### Search over strain along [0001] under uniaxial stress for a target band gap in Ti3GeO8 (P312)

This search aimed to find the strain along [0001] under uniaxial stress that brings the band gap of Ti3GeO8 (P312) to 3.538 eV, within 0.005 eV. All runs used LDA in SIESTA 5.4.2. We did not relax the structures again. They had been relaxed earlier with PBEsol. Runs were only possible at -4.5, -3, -1.5 and 0 %.

We started at -4.5 %, which gave 3.587 eV. After the first run at the end of the range gave too high a value, the only settings left were on one side of it. We ran -3 % next. The result was 3.568 eV. From a linear estimate through the last two runs, the target lay at about -0.6 %. We ran the nearest available setting, 0 %, and got 3.491 eV. The last two runs, joined by a straight line, pointed to about -1.8 %. The next run was at -1.5 %, the nearest available setting, and gave 3.539 eV. This was within the tolerance, so the search ended after four runs.